The aim here is to find the strain along [0001] under uniaxial stress that gives Zn3AlInO6 (R3m) a minimum direct gap of 1.72 eV, within 0.01 eV. All runs use PBEsol+U, in VASP. All structures had first been relaxed with PBEsol. Values can be obtained at -1, 0, +1 and +2 %, but not in between.

Starting at 0 %, the value is 1.81 eV.

This lies above the target. To find the direction, a second run is made at +2 %. The result is 1.71 eV. That is within the tolerance, so no further run is needed.